**Choice of biaxial strain in the (001) plane for a target mean nearest-neighbour distance of NiPt3Si4 (Pm)**

Runs with PBE in VASP determine at which biaxial strain in the (001) plane the mean nearest-neighbour distance of NiPt3Si4 (Pm) comes to 2.3883 Å, within 0.0004 Å. Results can be obtained for -2, -1, 0, +1 and +2 %, but not for intermediate or other settings.

We start at 0 % and obtain 2.3902 Å. Because stretching a crystal usually moves its atoms apart, a value that is too high points to the next setting, -2 %. It gives 2.3859 Å. By linear estimate from the last two runs, the target lies at about -0.9 %. The run at -1 %, the nearest setting available, gives 2.3882 Å. With the target of 2.3883 Å met within tolerance, no further run is needed. The search took three runs.